At which biaxial strain in the (10-10) plane does CdCO3 (R-3c) have a mean nearest-neighbour distance of 1.4995 Å? A deviation of up to 0.0010 Å is accepted. The search uses PBE calculations run in VASP 6.6.1. No runs can be made at settings other than -3.6, -2.4, -1.2 and 0 %.

A first run at −3.6 % gives 1.4931 Å. Status: the value is too low. Known relation: stretching a crystal usually moves its atoms apart. Next setting: −1.2 %. Result: 1.5022 Å. A straight line through the last two runs reaches the target at about −1.9 %. The nearest available setting is −2.4 %. It gives 1.4974 Å. Between −2.4 % and −1.2 % there is no further setting. Their results enclose the target of 1.4995 Å. Each result is outside the tolerance. The nearest is −2.4 %. It gives 1.4974 Å. The target would be reached at about −1.9 % on a straight line.